### Mean nearest-neighbour distance of SiGeO4 (P6_3) as a function of strain along [0001] under uniaxial stress

Runs in UPET with PET-OMAD-S are used to find the strain along [0001] under uniaxial stress at which the mean nearest-neighbour distance of SiGeO4 (P6_3) comes to 1.647 Å, to within 0.001 Å. Runs are possible only at -1.5, 0, +1.5 and +3 %.

First run at 0 %: the result is 1.638 Å. +1.5 % is tried next because the value so far is too low and stretching a crystal usually moves its atoms apart. The result is 1.643 Å.

On a linear estimate the target lies at about +2.7 %. The nearest setting that can be used is +3 %. It gives 1.649 Å. No setting meets the tolerance. The target of 1.647 Å lies between the results for +1.5 % and +3 %, which are neighbouring settings, but neither is close enough. The nearer is +3 %, at 1.649 Å. A straight line between the two results reaches 1.647 Å at about +2.5 %.